The following question is considered: which of 8 crystals with the fluorite structure has an elastic constant C11 of 162.4 GPa, within 20.0 GPa? The elastic constant C11 is obtained with PBE in CP2K 2026.2, one candidate after another. The table below lists the formation energy of the candidates, as obtained in earlier calculations.

```
candidate  formation energy (eV/atom)
TiO2                          -2.7587
NiCu2                          0.4465
SiGe2                          0.4218
HfO2                          -3.5374
PtSn2                         -0.3729
SrH2                          -0.5412
LuH2                          -0.6886
ZrO2                          -3.3820
```

In earlier results for crystals with the fluorite structure, the elastic constant C11 mostly falls as the formation energy rises, a higher formation energy going with a lower elastic constant C11. This trend guides the selection.

For the first candidate, TiO2, the calculation gives 599.7 GPa.

To lower the result, a crystal with a higher formation energy is required, and SiGe2, with 0.4218 eV/atom, is selected. It gives 61.4 GPa.

A straight line through the last two points meets the target at a formation energy of about -0.1749 eV/atom. The candidate nearest to this among those left is PtSn2 (-0.3729 eV/atom), which gives 131.2 GPa.

From a straight line through the two most recent results, a formation energy of about -0.7281 eV/atom is expected to meet the target. The next candidate is LuH2, whose formation energy of -0.6886 eV/atom comes closest, and the result is 153.0 GPa.

This crystal meets the target of 162.4 GPa within the tolerance and is thus the one that was sought. The search required four runs.